Question: which thickness of a film with (001) faces brings the work function of Rh (fcc) to 5.075 eV, within 0.004 eV? Method: PBE in VASP. The geometries used here come from an earlier relaxation with PBEsol. The choice of setting is limited to 3.8, 9.5, 15.2 and 20.9 Å.

At 9.5 Å, the first result is 5.108 eV.

Too high. A single run cannot show the direction, so 20.9 Å is tried next. It gives 5.077 eV.

This lies close enough to the target of 5.075 eV. The search stops after two runs.